The question was at which strain along [110] under uniaxial stress the volume per atom of ZrHfO4 (P-4m2) reaches 11.552 Å³, to within 0.010 Å³. I've tried to answer it with PBE calculations in Quantum ESPRESSO. Bear in mind that the only settings available for runs are 0, +1, +2 and +3 %.

I started at +1 %, which gave 11.508 Å³. Because stretching a crystal usually gives it more volume, a value that is too low tells you which side of the range to search. I therefore went to +3 % and got 11.659 Å³. A straight line through the last two runs reaches the target at about +1.6 %. The nearest available setting is +2 %, which gave 11.581 Å³. None of the available settings gets within the tolerance. The target of 11.552 Å³ sits between the results for +1 % and +2 %, adjacent settings, and the better of them is +2 % with 11.581 Å³. A linear interpolation suggests the target would be reached at about +1.6 %.